The question is which of 10 crystals of three elements has a band gap of 3.958 eV, within 0.100 eV. The band gap is calculated for one candidate at a time with GLLB-SC in GPAW 26.7.0. All structures used here come from an earlier relaxation with PBEsol.

For each candidate, the known mean atomic mass is given in the following table.

```
candidate  structure  mean atomic mass (u)
SrZrN2          R-3m                  51.7
MgZnO2            C2                  30.4
ZnCO3           R-3c                  25.1
MgZn5S6         P3m1                  45.3
CsPbBr3         Pnma                 116.0
Ga3P2N            Cc                  47.5
MgZn3S4         P3m1                  43.6
KCuO2           Cmcm                  33.7
Pb2TeS          P3m1                 143.5
MgZnS2          P3m1                  38.5
```

In crystals of three elements, the mean atomic mass and band gap have tended to move in opposite directions in earlier results: a higher mean atomic mass mostly means a smaller band gap. That guides the search. The first candidate is Ga3P2N, with a band gap of 1.973 eV. That is too low, so the next candidate should have a lower mean atomic mass: ZnCO3, with 25.1 u. It gives 6.445 eV. A linear estimate based on the last two results points to a mean atomic mass of around 37.6 u. I took MgZnS2, whose mean atomic mass of 38.5 u is closest, and got 4.238 eV. From a straight line through the two most recent results, the target should sit at a mean atomic mass of about 40.2 u. The best match left is MgZn3S4 at 43.6 u, giving 4.026 eV. So this is the one, and the search ends after four runs.